### Finding a target lattice parameter a among crystals of space group P-43m that contain tellurium

To find a crystal with a lattice parameter a of 6.3588 Å, within 0.0200 Å, candidates from a set of 9 crystals of space group P-43m that contain tellurium are calculated one by one. The calculations use PBEsol in the unnamed code.

The search uses the mean atomic mass of each candidate, already known and given in this table.

| candidate | mean atomic mass (u) |
|---|---|
| ZnCd3Te4 | 114.1 |
| Mg3HgTe4 | 98.0 |
| Hg4Te3Se | 158.0 |
| Hg3PbTe4 | 164.9 |
| Zn3PbTe4 | 114.2 |
| BeCu3Te4 | 88.8 |
| CdHg3Te4 | 153.1 |
| Cd4TeS3 | 84.2 |
| MnCd3Te4 | 112.8 |

Within crystals of space group P-43m that contain tellurium, previous results show a link between the two properties: a higher mean atomic mass mostly means a larger lattice parameter a. The next candidate is chosen with this in mind.

The first candidate is Hg3PbTe4, and its lattice parameter a comes out as 6.6918 Å. Too high, so the next choice is Zn3PbTe4, whose mean atomic mass is lower (114.2 u). The result is 6.3590 Å. This is the crystal that was looked for, found after two runs.